It is asked at which share of P replaced by As the longitudinal speed of sound of ThP (CsCl type) reaches 4.00 km/s, within 0.02 km/s. The question is answered by calculations with r2SCAN in the unnamed code. The settings open to calculation are restricted to 0, 25, 50, 75 and 100 %.

A first calculation is made at 0 %, giving 4.09 km/s.

A value that is too high was obtained in the first run, which used the end point of the range of settings. The remaining settings all lie on one side of it, and 25 % is taken next. It gives 4.01 km/s. With this result the target of 4.00 km/s is reached within the tolerance, and the search is ended.